## Screening crystals that contain titanium for a target density of states near the Fermi level

This memo tracks a search over 11 crystals that contain titanium. Target density of states near the Fermi level: 0.591 states/eV per atom, within 0.040 states/eV per atom. Runs use PBE+rVV10L in VASP, one crystal at a time.

Mean nearest-neighbour distance for each candidate, known from earlier calculations:

```json
[
  {"candidate": "Sr2TiRuO6", "structure": "I4/m", "mean nearest-neighbour distance (Å)": 2.11},
  {"candidate": "TiWTe2Se2", "structure": "P3m1", "mean nearest-neighbour distance (Å)": 2.62},
  {"candidate": "TiSe2", "structure": "CdI2 type", "mean nearest-neighbour distance (Å)": 2.56},
  {"candidate": "Ti2AlRu", "structure": "P3m1", "mean nearest-neighbour distance (Å)": 2.65},
  {"candidate": "TiCoNiRu", "structure": "F-43m", "mean nearest-neighbour distance (Å)": 2.55},
  {"candidate": "HfTi", "structure": "Cmmm", "mean nearest-neighbour distance (Å)": 2.93},
  {"candidate": "Ti3InN4", "structure": "Pm-3m", "mean nearest-neighbour distance (Å)": 2.19},
  {"candidate": "TiNbCN", "structure": "P4/mmm", "mean nearest-neighbour distance (Å)": 2.19},
  {"candidate": "TiTaW2", "structure": "P4/mmm", "mean nearest-neighbour distance (Å)": 2.78},
  {"candidate": "TiSi", "structure": "Pnma", "mean nearest-neighbour distance (Å)": 2.48},
  {"candidate": "TiSi", "structure": "Cmmm", "mean nearest-neighbour distance (Å)": 2.63}
]
```

Earlier results for crystals that contain titanium show that a larger mean nearest-neighbour distance mostly goes with a higher density of states near the Fermi level. This guides the choice. The first run is on TiSe2. It gives 0.310 states/eV per atom. Too low, so we look for a larger mean nearest-neighbour distance. TiTaW2 has 2.78 Å. It gives 1.232 states/eV per atom. Linear estimate from the last two results: mean nearest-neighbour distance near 2.63 Å. Closest remaining candidate: TiSi (Cmmm), at 2.63 Å. Result: 0.591 states/eV per atom. That matches the target of 0.591 states/eV per atom. This is the crystal sought.